We look for the thickness of a film with (11-20) faces at which the ionisation energy of Al2PN (P3m1) reaches 5.265 eV, within 0.020 eV, using PW91 in SIESTA. All crystal structures used here come from an earlier relaxation with PBE. Runs can only be done at 5.2, 8.7, 12.2 and 15.7 Å.

We start at 15.7 Å and obtain 4.795 eV. Starting from an extreme setting left just one direction open once the first value proved too low. Next in line is 8.7 Å, which yields 4.941 eV.

Still short of the target, though in the right direction, we continue to 5.2 Å and get 5.274 eV. The target of 5.265 eV is thus met within the tolerance after three runs.